Suppose we want the density of Y2CdSe4 (spinel) to be 5.44 g/cm³, give or take 0.01 g/cm³. What pressure is needed? Calculations with LDA, using GPAW, will tell us. Runs are possible at 0, 0.5, 1, 1.5 and 2 GPa, and at no other settings in between or beyond these.

The first run, at 0 GPa, gives 5.32 g/cm³. So far the value is too low. Since pressure raises the density, the next setting to try is 0.5 GPa, which gives 5.36 g/cm³.

A linear estimate from the last two runs points to about 1.50 GPa. The nearest setting we can use is 1.5 GPa, and it gives 5.44 g/cm³. That falls within the tolerance, and the search is complete.